Calculations with GFN1-xTB in tblite are used to find the pressure that brings the density of AlAs (zinc blende) to 3.98 g/cm³ within 0.01 g/cm³. Calculations are available only at the following settings: 0, 0.5, 1, 1.5 and 2 GPa.

The first run, at 0.5 GPa, gives 3.93 g/cm³. With the result too low, the next setting is chosen on the side indicated by physics: pressure raises the density. The run at 1 GPa returns 3.95 g/cm³. The previous step moved toward the target without reaching it. A run further on, at 1.5 GPa, yields 3.98 g/cm³. This meets the tolerance, and the search is complete after three runs.